At which pressure does the mean nearest-neighbour distance of Mg2TeS (P4/mmm) reach 2.6885 Å, to within 0.0050 Å? Calculations with PBEsol in VASP answer the question. The available runs cover 0, 2, 4 and 8 GPa and nothing in between.

A first run at 0 GPa returns 2.7811 Å. It is known that pressure usually brings the atoms closer together. With the current value too high, the search moves to 4 GPa and obtains 2.7285 Å.

A linear estimate from the last two results points to about 7.0 GPa. We run the nearest available setting, 8 GPa, and get 2.6863 Å. The run at 8 GPa gives 2.6863 Å, close enough to 2.6885 Å, and the search ends after three runs.